The task is to determine the biaxial strain in the (11-20) plane that brings the maximum zone-centre phonon frequency without LO shift of Na3Sb (P6_3/mmc) to 199.57 cm⁻¹, allowing a deviation of 1.00 cm⁻¹. Each run is a PBEsol calculation in VASP. Consider only -2.4, -1.2, 0, +1.2 and +2.4 %, since runs at any other setting are not possible here.

Start with 0 %. The result is 204.23 cm⁻¹. The first value lies above the target. A second run at +2.4 % is needed to find the direction, and it yields 192.56 cm⁻¹. Drawing a straight line through the last two results puts the target near +1.0 %. The closest setting available is +1.2 %. It gives 199.14 cm⁻¹. This lies within the tolerance, and the search ends.

All runs are tabulated below in the order performed.

\begin{tabular}{lr}
\hline
strain (\%) & max. phonon at Γ, no LO shift (cm⁻¹) \\
\hline
0 & 204.23 \\
2.4 & 192.56 \\
1.2 & 199.14 \\
\hline
\end{tabular}